**The minimum direct gap of sheets that contain molybdenum and the choice of one crystal to match a target**

The target was a minimum direct gap of 1.080 eV, with a tolerance of 0.070 eV, and the candidates were 15 sheets that contain molybdenum. Each run used r2SCAN+rVV10 in VASP and covered a single candidate. From earlier calculations, the mean nearest-neighbour distance was available for all candidates, as shown here.

| candidate | form | mean nearest-neighbour distance (Å) |
|---|---|---|
| WMoSeS3 | single layer | 2.421 |
| MoTeS | single layer | 2.523 |
| MoTeSe | 2 layers | 2.598 |
| WMoTe3Se | single layer | 2.628 |
| Hg2MoO4 | single layer | 1.904 |
| WMoO6 | single layer | 1.776 |
| Mo2Se3S | single layer | 2.465 |
| WMoSe2S2 | 2 layers | 2.447 |
| MoSe2 | 3 layers | 2.530 |
| Mo2Te3S | 2 layers | 2.565 |
| WMoSe4 | single layer | 2.530 |
| Mo2SeS3 | 3 layers | 2.422 |
| WMo3O12 | single layer | 1.794 |
| MoSeS | single layer | 2.448 |
| MoTe2 | 4 layers | 2.723 |

Earlier data on sheets that contain molybdenum showed a larger mean nearest-neighbour distance mostly paired with a smaller minimum direct gap. The next candidate was chosen with this in mind.

The search started with WMoSe4. Its minimum direct gap was 1.594 eV.

Being too high, the result led to the choice of MoTe2, a crystal with a larger mean nearest-neighbour distance of 2.723 Å, which yielded 1.103 eV.

With the value inside the tolerance around the target of 1.080 eV, this crystal was the answer, found after two runs.